Which of 8 carbon-doped crystals that contain nitrogen has a maximum gap near the Fermi level of 1.33 eV, within 0.05 eV? The maximum gap near the Fermi level was calculated with PBEsol in GPAW, one candidate at a time. Previous calculations already provide the change in volume per atom for all candidates. They are collected in the table.

```
candidate  crystal structure                     defect  change in volume (%)
AlN                rock salt  C-doped, cell of 32 atoms                   1.1
Ge3N4                  Fd-3m  C-doped, cell of 28 atoms                   1.0
ScInN2                P4/mmm  C-doped, cell of 32 atoms                   0.5
Si3N4                  I-43d  C-doped, cell of 28 atoms                   1.2
Zr3Si3N8                  R3  C-doped, cell of 28 atoms                  -0.1
Al3NO3                  R-3m  C-doped, cell of 28 atoms                   1.4
Si3Ge3N8                  Cc  C-doped, cell of 28 atoms                   1.0
Si2GeN4                 Imma  C-doped, cell of 28 atoms                   1.1
```

Earlier results for carbon-doped crystals that contain nitrogen show that those with a larger change in volume per atom mostly have a larger maximum gap near the Fermi level. This guides the choice of the next candidate.

1. The first candidate is C-doped AlN, whose maximum gap near the Fermi level comes out at 4.05 eV.
2. Since the value is too high, the next candidate should have a smaller change in volume per atom. That is C-doped Zr3Si3N8, at -0.1 %, and it yields 1.31 eV.

This crystal is the one we were looking for, so the search stops here.